**Finding the biaxial strain in the (0001) plane at which Si6SnC7 (R3m) reaches a target density**

This workflow looks for the biaxial strain in the (0001) plane that brings the density of Si6SnC7 (R3m) to 3.713 g/cm³, allowing a deviation of 0.010 g/cm³, and answers the question with PET-OMat-S calculations in UPET. Runs are possible only at the following settings: 0, +1, +2 and +3 %.

At 0 %, the starting point, the result is 3.907 g/cm³.

The value obtained so far is too high. Because stretching a crystal usually lowers its density, the search moves to +2 %, which gives 3.771 g/cm³.

A linear estimate based on the last two runs gives about +2.9 %, and the run at the nearest available setting, +3 %, results in 3.707 g/cm³.

With this, the target of 3.713 g/cm³ is met within the tolerance, and no further runs are needed.